ZrTi3O8 (Cm): share of O replaced by S needed for a chosen band gap

Goal: find the share of O replaced by S at which the band gap of ZrTi3O8 (Cm) reaches 1.8 eV, within 0.1 eV. Calculations with PBEsol in GPAW answer this. The settings open to us are limited to 0, 12.5, 50 and 87.5 %.

Run one is at 87.5 % and gives 0.5 eV.

50 % comes next, because the first run, made at an extreme setting, gave too low a value and left settings on one side only. Result: 1.0 eV.

The last step went the right way but not far enough, so the next run is at 12.5 %, further on. It gives 1.8 eV.

The search ends with this run, as the result lies within the tolerance.

Runs described so far, listed in the order made:

| share replaced (%) | band gap (eV) |
|---|---|
| 87.5 | 0.5 |
| 50 | 1.0 |
| 12.5 | 1.8 |